### A search among crystals that contain aluminium for a chosen band gap

The task is to identify, from 12 crystals that contain aluminium, a crystal whose band gap equals 2.0 eV within 0.1 eV. I proceed candidate by candidate, calculating the band gap with HSE06@PBE in GPAW 26.7.0. I did not relax the structures with the method used for the properties but beforehand, with r2SCAN.

For each candidate the mean atomic mass is already known. It is listed in the following table.

```
candidate	mean atomic mass (u)
CaLaAlO4 (I4mm)	38.6
AlInAsP (Pmn2_1)	61.9
Zn3Al2N4 (C2/c)	34.0
AlInP2 (I-42d)	50.9
Al2GaSbAs2 (I-4m2)	65.9
AlSbO4 (I-4)	35.5
YAlF6 (P4/mmm)	28.7
Ga3AlN4 (Cm)	36.5
AlGa2N3 (Imm2)	34.7
YAlGa2N4 (I-4)	38.9
Al4Sb3P (Pmm2)	63.0
LuYAl2O6 (P2_1/c)	41.4
```

My choice is guided by earlier results for crystals that contain aluminium, in which those with a higher mean atomic mass mostly show a smaller band gap.

The first candidate is CaLaAlO4, with a band gap of 4.9 eV. The result is above the target. Moving to a higher mean atomic mass, I took AlInAsP, at 61.9 u, which gives 2.0 eV. That matches the target of 2.0 eV, and the search among the crystals is complete.